This search looks for the strain along [001] under uniaxial stress at which the uniaxial stress of FeNi (P4/mmm) hits 1.364 GPa to within 0.300 GPa, using PBE as implemented in VASP. Only -1.5, -0.75, +0.75 and +1.5 % are available as settings for a run.

At +1.5 % the result is 2.953 GPa. Our last value was too high, and since more stretching needs more tensile stress, we know where to look next. The run at +0.75 % gives 1.484 GPa. This is close enough to the target of 1.364 GPa, and the search stops after two runs.